Selecting a crystal by density of states near the Fermi level among crystals of three elements

r2SCAN calculations in VASP 6.6.1 are run one candidate at a time to find which of 10 crystals of three elements has a density of states near the Fermi level of 0.9 states/eV per atom, within 0.1 states/eV per atom. Before these calculations, all structures were relaxed with r2SCAN+D3(BJ).

Known values of mean atomic mass for all candidates are as follows.

\begin{tabular}{lrr}
\hline
candidate & structure & mean atomic mass (u) \\
\hline
HfTaSe4 & P-3m1 & 112.6 \\
AlPTe4 & I222 & 94.7 \\
ReTeSe & P6\_3mc & 130.9 \\
TiMoS4 & P-6m2 & 45.3 \\
TaSnS4 & P3m1 & 71.3 \\
Sn2TeSe3 & P3m1 & 100.3 \\
B2SbN & Cmm2 & 39.3 \\
Nb2CS2 & R-3m & 52.4 \\
TaSnSe4 & P2/m & 102.6 \\
Nb2PdS6 & C2/m & 53.8 \\
\hline
\end{tabular}

The choice is guided by earlier results for crystals of three elements: those with a higher mean atomic mass mostly have a higher density of states near the Fermi level.

For the first candidate, HfTaSe4, the result is 0.4 states/eV per atom.

Too low. Next comes ReTeSe, whose mean atomic mass is higher at 130.9 u, and it gives 0.9 states/eV per atom.

That value lies within the tolerance, and the search among crystals ends here after two runs.